Candidates from 13 crystals of space group R3m are calculated one by one with PBEsol in CP2K 2026.2 until one has a minimum direct gap of 1.050 eV within 0.100 eV. Before the calculations, each structure was relaxed with r2SCAN.

Known values of mean atomic mass for the candidates are given below.

```
candidate    mean atomic mass (u)
CsKNb2O6                       45
SiC                            20
Al2In3P5                       55
KNbO3                          36
CsAlBr2Cl2                     65
ScAlO3                         24
BaTiO3                         47
MgZn2CdO4                      41
AlGaIn3P5                      60
AlGaO3                         29
NaAsIN                         60
ZrHf2Ti2O10                    47
Sc3In2N5                       43
```

Among crystals of space group R3m, a higher mean atomic mass has mostly gone with a smaller minimum direct gap in earlier results. The choice is guided by this.

1. AlGaIn3P5 comes first and gives 0.707 eV.
2. A lower mean atomic mass should raise the result, so Al2In3P5 (55 u) is calculated next, giving 1.087 eV.

It is thus the crystal sought, identified after two runs.